The minimum direct gap of CuSbSe2 (Pnma) depends on the biaxial strain in the (010) plane. We look for the biaxial strain in the (010) plane at which it equals 1.31 eV, within 0.01 eV. All runs use HSE06+D3(BJ) in VASP 6.6.1. The geometries used here come from an earlier relaxation with PBE. Runs are possible only at the settings -3, -2, -1 and 0 %.

We begin at -1 %. The result is 1.29 eV. We are below the target. To find the direction, we make a second run at -3 %. It yields 1.17 eV. That step was in the wrong direction. We turn around and run at 0 %. It yields 1.31 eV. The value matches the target within the tolerance. The search is complete after three runs.